Among 11 crystals that contain yttrium, we want one whose mean nearest-neighbour distance comes to 3.33 Å, within 0.03 Å. The calculations use PBE in VASP 6.6.1, one candidate at a time.

The table below lists the mean atomic mass of each candidate, which we already know.

```
candidate,mean atomic mass (u)
Y2ScAl2N5 (C2/m),35
YInTe3 (Cc),117
Y3Sc2BN6 (P3m1),38
YCo3B2 (P6/mmm),48
YMg3Si2 (P6/mmm),36
YGa3B4O12 (R32),27
YSc6GaN8 (C2/m),34
LaY2ScO6 (Cm),46
YScN2 (C2),40
YZr (WC type),90
Y2Sc3InAs6 (Cm),73
```

Earlier results for crystals that contain yttrium show that those with a higher mean atomic mass mostly have a larger mean nearest-neighbour distance. We use this to guide our choice. For YSc6GaN8, the first one we try, the mean nearest-neighbour distance is 2.20 Å. Since the result is too low, the next candidate should have a higher mean atomic mass. We take YZr (90 u) and get 3.34 Å. That is the crystal we wanted. The search ends here.